For AlP (zinc blende), the share of Al replaced by Ga is changed until the density comes to 2.8 g/cm³, within 0.1 g/cm³. Method: PBE+D3(BJ). Program: CP2K. Runs are available only at 0, 25, 50, 75 and 100 %.

The first run is at 75 %. It gives 3.7 g/cm³. The value is above the target. With one run the direction is not known, so the second run is at 100 %. Result: 4.1 g/cm³. The last two runs, joined by a straight line, point to about 19 %. The closest available setting is 25 %, which gives 2.8 g/cm³. This is within the tolerance. The search ends.